Search among crystals of space group Pm that contain germanium for a given density

Target: a density of 6.3 g/cm³, within 0.2 g/cm³, among 10 crystals of space group Pm that contain germanium. Each candidate is calculated separately with PBE in Quantum ESPRESSO. The mean atomic mass of each candidate is already known:

```
candidate     mean atomic mass (u)
Ni4SiGe3                        60
Pt4SiGe3                       128
GePb3C2                        120
SiGe5P8                         46
Pd2Pt2Si3Ge                     95
Pd4SiGe3                        84
W2SiGeO8                        50
HfSiGe3SnAs8                    82
Zr2Pt2SiGe3                    102
VNi3Si3Ge                       48
```

In earlier results for crystals of space group Pm that contain germanium, mean atomic mass and density mostly rise together, with a higher mean atomic mass corresponding to a higher density. Candidates are chosen accordingly.

1. Run 1: GePb3C2, density 8.4 g/cm³.
2. Too high. Moving to a lower mean atomic mass, Pd2Pt2Si3Ge (95 u) is calculated next and gives 10.1 g/cm³.
3. For Pd2Pt2Si3Ge the value departs from the target despite its mean atomic mass. Factors other than mean atomic mass play a role, and the search goes on. Since the result exceeds the target, the search turns to W2SiGeO8, whose mean atomic mass is lower, at 50 u. Its result is 8.2 g/cm³.
4. Since the result exceeds the target, the search turns to SiGe5P8, whose mean atomic mass is lower, at 46 u. Its result is 3.3 g/cm³.
5. The result is too low. VNi3Si3Ge, with a higher mean atomic mass of 48 u, follows and gives 6.2 g/cm³.

This meets the target within the tolerance, and the search among the crystals ends here.